The task is to find the share of N replaced by P at which YN (rock salt) has a density of 4.9 g/cm³, within 0.1 g/cm³. For this, calculations are made with PBE in Quantum ESPRESSO. Calculations can be run only at the following settings: 0, 25, 50, 75 and 100 %.

A value of 4.4 g/cm³ is found in the first run, which is made at 100 %. The first run was made at an end of the range, and the value obtained was too low. Only the settings on one side therefore remain, so 75 % is tried next. It gives 4.6 g/cm³. The value has moved towards the target, but not far enough. So the setting is moved further in the same direction, to 25 %, where 5.3 g/cm³ is obtained. From the last two runs, a straight line gives about 54 % for the target. The closest available setting, 50 %, is chosen, and 4.9 g/cm³ is found. The target is therefore met within the tolerance, and the search ends here after four runs.